Find the biaxial strain in its plane at which ZrS2 (single layer) has a maximum zone-centre phonon frequency without LO shift of 299.36 cm⁻¹, within 1.00 cm⁻¹. The runs use MACE-MPA-0 in MACE 0.3.16. Runs are possible only at -1, 0, +1 and +2 %.

We begin at 0 % and obtain 312.42 cm⁻¹. Too high. A single run does not tell the direction, so we try +2 % as well and get 299.33 cm⁻¹. This is within the tolerance, and the search stops here, after two runs.